The question was at which pressure the lattice parameter a of Tl2Ge2Br3Cl3 (P-4m2) reached 5.23 Å, within 0.01 Å. I answered it with calculations using PBEsol in VASP. The calculations could only be run at 0, 0.5, 1 and 1.5 GPa.

The starting point was 0 GPa, and the run there gave 5.26 Å. Since pressure usually shortens the lattice parameters and the current value was too high, the next run went to 1 GPa. That run gave 5.20 Å. From a linear estimate based on the last two runs, the target lay at about 0.50 GPa. I used 0.5 GPa, the nearest setting available, and got 5.23 Å. That was within the tolerance of the target, so the search stopped there.